The question is which strain along [001] under uniaxial stress brings the transverse strain of Cu3AsSe4 (I-42m) to 0.327 %, within 0.060 %. Calculations with PET-OMat-S in UPET answer it. The available settings are -1.5, -0.75, +0.75 and +1.5 %. No others can be run.

Starting at +1.5 % yields -0.576 %.

The value so far is too low. It is known that a crystal that is stretched in one direction usually shrinks across it. This points to -0.75 %. The run there gave 0.286 %.

This matches the target within the tolerance. The search ends here.